The task is to determine the thickness of a film with (11-20) faces that brings the minimum direct gap of BN (wurtzite) to 4.13 eV ± 0.08 eV, by calculations with HSE06@PBE in GPAW. Relaxation of the structures was done separately, with PBE, before the present calculations. Results can be obtained at 3.8, 6.4, 8.9 and 11.5 Å, but not at intermediate settings.

At 6.4 Å, the starting point, the result is 5.49 eV. The value is above the target, but the direction of change is not yet known. At 3.8 Å, a second run gives 4.17 eV. The search ends here, after two runs. The result is within the tolerance.